At what biaxial strain in the (001) plane does the volume per atom of TiO2 (rutile) come to 10.245 Å³, within 0.030 Å³? Calculations with LDA in Quantum ESPRESSO 7.5 will settle this. The calculations are limited to a fixed set of settings, namely 0, +1.2, +2.4 and +3.6 %, and no values in between are available.

The first calculation is done at 0 %. It gives 10.092 Å³. The value so far is too low. Since stretching a crystal usually gives it more volume, the next setting should lie on the side this indicates, and so we take +1.2 %, which gives 10.259 Å³.

That meets the tolerance, and we can stop after two runs. Between the runs, by interpolation, precisely 10.245 Å³ corresponds to about +1.10 %.